At which strain along [001] under uniaxial stress does the density of MnTeSe (P2_1/c) come to 7.45 g/cm³? The answer is found by calculations with PET-OMat-S in UPET. A deviation of up to 0.01 g/cm³ is accepted. Runs are possible only at the following settings: -2.4, -1.2, 0, +1.2 and +2.4 %.

A first calculation is made at 0 %. It returns 7.61 g/cm³. The value so far is too high. Since stretching a crystal usually lowers its density, the next setting is taken from the side this points to. That setting is +1.2 %. It gives 7.55 g/cm³. The last two results define a straight line. This line meets the target at about +3.2 %. The next run uses the nearest setting, +2.4 %, and gives 7.45 g/cm³. The target of 7.45 g/cm³ is reached within the tolerance. The search stops after three runs.

The table below lists all runs described above, in the order in which they were made.

```json
[
  {"strain (%)": 0, "density (g/cm³)": 7.61},
  {"strain (%)": 1.2, "density (g/cm³)": 7.55},
  {"strain (%)": 2.4, "density (g/cm³)": 7.45}
]
```